Among 9 films with (100) faces that contain oxygen, we look for one with an electron affinity of 2.364 eV, to within 0.200 eV. Candidates are calculated one after another with PW91 in GPAW 26.7.0. The crystal structures had been relaxed with PBE beforehand. For each candidate, the band gap is already available from previous calculations:

\begin{tabular}{lrrr}
\hline
candidate & crystal structure & film & band gap (eV) \\
\hline
SnSiO4(100) & P-42\_1m & 9.1 Å & 1.86 \\
MgCu2O3(100) & Pmmn & 8.1 Å & 0.16 \\
AlBiO3(100) & C2/m & 11.8 Å & 2.48 \\
TiSiO4(100) & Cmmm & 15.7 Å & 0.94 \\
SiGeO4(100) & Cmmm & 9.2 Å & 2.32 \\
Ta2O5(100) & Cmmm & 5.8 Å & 2.04 \\
HfO2(100) & P4\_2/nmc & 10.8 Å & 3.73 \\
SnO2(100) & Pbcn & 9.6 Å & 0.90 \\
ZrO2(100) & P4\_2/nmc & 9.1 Å & 2.88 \\
\hline
\end{tabular}

Within films with (100) faces that contain oxygen, earlier results show that candidates with a larger band gap mostly have a smaller electron affinity. The next candidate is chosen accordingly.

For MgCu2O3(100), the first candidate, the calculated electron affinity is 4.432 eV. To lower the result, SnSiO4(100) is taken next, with a larger band gap of 1.86 eV. It gives 5.601 eV. For SnSiO4(100), the value moved away from the target. This shows that the band gap is not the only factor. We continue. Since the value exceeds the target, we move to a larger band gap and take HfO2(100), whose band gap is 3.73 eV. The result is 2.306 eV. This is the crystal that was looked for. The search took three runs.